This section describes a search for the share of Ru replaced by Ni that brings the lattice parameter c of AlRu (CsCl type) to 5.010 Å, within 0.010 Å. All runs use PBE in VASP. Calculations are available only at the following settings: 0, 33.3, 66.7 and 100 %.

At 33.3 %, the starting point, the calculation returns 5.119 Å. Being above the target, this result calls for a second run to show the direction of change. At 100 %, the value is 5.007 Å. The result matches the target within the tolerance, and the workflow stops after two runs. From the runs on either side, the setting that gives exactly 5.010 Å is estimated by interpolation to be about 98.2 %.